Finding the biaxial strain in the (001) plane at which TiVO4 (P-42_1m) reaches a chosen volume per atom

Suppose we need TiVO4 (P-42_1m) with a volume per atom of 10.59 Å³, within 0.01 Å³. Which biaxial strain in the (001) plane achieves this? Calculations with CHGNet 0.3.0 in the chgnet package will tell. Calculations are available only at the following settings: 0, +0.5, +1 and +1.5 %.

At 0 %, the first result is 10.51 Å³.

The value so far is too low. Because stretching a crystal usually gives it more volume, the next setting should lie on the side this indicates, so we try +0.5 %. It gives 10.55 Å³.

Fitting a straight line to the last two results puts the target at roughly +1.00 %. Running at +1 %, the nearest setting, gives 10.59 Å³.

We have reached the target of 10.59 Å³ within the tolerance, so we stop.